Control of the band gap of WMoO6 (single layer) through the biaxial strain in its plane

This section finds the biaxial strain in its plane that gives WMoO6 (single layer) a band gap of 2.603 eV, within 0.030 eV. All runs used GLLB-SC as implemented in GPAW. We took the structures from earlier relaxations with r2SCAN. Only -2, -1, 0 and +1 % are available as settings for the runs.

The first run, at 0 %, gives 2.763 eV. Since the result is too high, we tried +1 % to see the trend. It gives 2.967 eV. A straight line through the last two runs points to about -0.8 %. The run at -1 %, the nearest setting, gives 2.593 eV. The target was 2.603 eV, and this result is within the tolerance. The search ended after three runs.